Search among 12 crystals of space group R3m for one with a minimum direct gap of 1.218 eV, with a tolerance of 0.080 eV. The minimum direct gap of each candidate is calculated in turn, with PBEsol in VASP.

The table below collects the formation energy of each candidate, known from previous calculations.

| candidate | formation energy (eV/atom) |
|---|---|
| Zn5TeSeS3 | −0.65 |
| Ge4SnTe2S3 | −0.21 |
| ZnHg2PbTe4 | −0.16 |
| Ca2ZrTiO6 | −3.24 |
| GeSn2N4 | 0.05 |
| Sc2Cd3O6 | −2.13 |
| MgZn4Se2S3 | −0.86 |
| GeSnTeSe | −0.26 |
| Al7Sb2As5 | −0.31 |
| BaScNbSnO6 | −2.81 |
| Zn2Be3Cd2S7 | −0.78 |
| VCu3SeS3 | −0.59 |

Within crystals of space group R3m, earlier results mostly pair a higher formation energy with a smaller minimum direct gap. The selection follows this. Starting with ZnHg2PbTe4, the result is 0.266 eV. The result lies below the target, so the search moves to a lower formation energy. Zn2Be3Cd2S7, at −0.78 eV/atom, gives 1.734 eV. A linear estimate from the last two results places the target near a formation energy of −0.56 eV/atom. The closest remaining candidate is VCu3SeS3 (−0.59 eV/atom), which gives 1.350 eV. With the value too high, Al7Sb2As5 comes next for its higher formation energy of −0.31 eV/atom, and it gives 0.575 eV. The search ends here with no match after four runs. Going by the results so far and the rule that guided the search, the wanted crystal should have a formation energy between −0.59 eV/atom and −0.31 eV/atom, but none of the untried candidates falls in that range. The closest result was for VCu3SeS3, at 1.350 eV.